The aim of this series is to determine at which biaxial strain in the (11-20) plane the band gap of AlIn3O6 (R3) reaches 1.767 eV, within 0.006 eV. Calculations with revTPSS in VASP 6.6.1 are used to answer this. The geometries were not relaxed in the present calculations. They had been relaxed earlier with r2SCAN. Calculations can be carried out only at the following settings: 0, +0.5, +1 and +1.5 %.

The initial run was made at 0 % and produced 1.804 eV. The first run used the setting at one end of the range, and its value came out too high. That leaves only the settings on one side, so +1 % is tried next. It gives 1.724 eV. A linear estimate from the last two results places the target at about +0.46 %. The run was made at +0.5 %, the closest setting available, and yielded 1.766 eV. The search is therefore complete, having required three runs in total.